We look for a crystal among 9 crystals of space group P2/m that contain selenium whose formation energy is −0.25 eV/atom, to within 0.04 eV/atom. Each candidate is calculated in turn, using rev-vdW-DF2 in Quantum ESPRESSO.

Earlier calculations provide one mean nearest-neighbour distance per candidate. The table lists these values.

| candidate | mean nearest-neighbour distance (Å) |
|---|---|
| ZrHfTe2Se2 | 2.7523 |
| ZrTiSe4 | 2.5972 |
| ZrPdSe4 | 2.5907 |
| Zr2HfNbSe8 | 2.6536 |
| TaPtSe4 | 2.5636 |
| MoSnSe4 | 2.5796 |
| Zr2HfTaSe8 | 2.6490 |
| PtReSe4 | 2.5154 |
| PtMoSe4 | 2.5403 |

For crystals of space group P2/m that contain selenium, earlier results link the mean nearest-neighbour distance and the formation energy. Where the mean nearest-neighbour distance is larger, the formation energy is mostly lower. This guides the selection. First, ZrPdSe4 is calculated. The result is −0.74 eV/atom. Too low, so we move to a smaller mean nearest-neighbour distance. The candidate is PtReSe4, at 2.5154 Å. The calculation yields −0.14 eV/atom. A straight line through the last two results puts the target at a mean nearest-neighbour distance of about 2.5292 Å. Of the crystals left, PtMoSe4 comes nearest with 2.5403 Å, and it gives −0.26 eV/atom. This is the crystal that was looked for. No further candidates need to be checked.